Calculations with r2SCAN, performed in GPAW 26.7.0, are used to determine the thickness of a film with (001) faces at which AgCl (rock salt) attains a band gap of 1.64 eV, to within 0.02 eV. The set of settings at which calculations were possible is limited to 5.4, 10.9, 16.3 and 21.8 Å.

The starting point is 5.4 Å, for which the calculation returns 1.88 eV. A value that is too high at an extreme setting leaves only one direction open. Accordingly, 16.3 Å was examined next, and it gave 1.52 eV.

The results at 5.4 Å and 16.3 Å lie on either side of the target, so the next run is placed between them, at 10.9 Å. It gives 1.63 eV. The result is therefore within the tolerance, and the search concludes.

For reference, the table below lists every run discussed so far, arranged in the order of execution.

```
thickness (Å)  band gap (eV)
5.4                     1.88
16.3                    1.52
10.9                    1.63
```